Using the unnamed code with PBE, we look for the pressure at which the band gap of BeSe (zinc blende) comes to 2.47 eV, to within 0.04 eV. Sampling is restricted to -2, -1, 0, 0.9, 2.1, 4.5, 9, 15, 22.5 and 30 GPa, with nothing in between.

Starting at 0 GPa yields 2.67 eV. With the value above target and no direction yet known, a run at -2 GPa follows and yields 2.73 eV. Following a straight line through the last two runs leads to about 6.67 GPa. At 4.5 GPa, nearest to that, the result is 2.56 eV. A straight line through the last two runs reaches the target at about 7.94 GPa. The nearest available setting, 9 GPa, gives 2.45 eV. This falls within the tolerance, so the search for 2.47 eV ends with four runs.

The table gives every run in order of execution.

| pressure (GPa) | band gap (eV) |
|---|---|
| 0 | 2.67 |
| -2 | 2.73 |
| 4.5 | 2.56 |
| 9 | 2.45 |